For ZrHfO4 (P-4m2), the aim is to find the strain along [001] under uniaxial stress at which the band gap comes to 6.363 eV, within 0.005 eV, using HSE06@PBE calculations in GPAW 26.7.0. Prior to the calculations reported here, each structure was relaxed with PBE. Within this work, runs are possible at 0, +1, +2 and +3 % and at no other settings.

The first run, at 0 %, gives 6.273 eV.

Because the opening run already used the outermost setting and came out too low, the search could move in one direction only. The next run used +2 %, with the result 6.333 eV.

From a straight line through the last two points, about +3.0 % should reach the target. Running at the nearest setting, +3 %, gives 6.363 eV.

Here the tolerance is met, and the search stops after three runs in total.

For reference, every run discussed in this section is collected in the following table in chronological order.

```
strain (%)  band gap (eV)
0                   6.273
2                   6.333
3                   6.363
```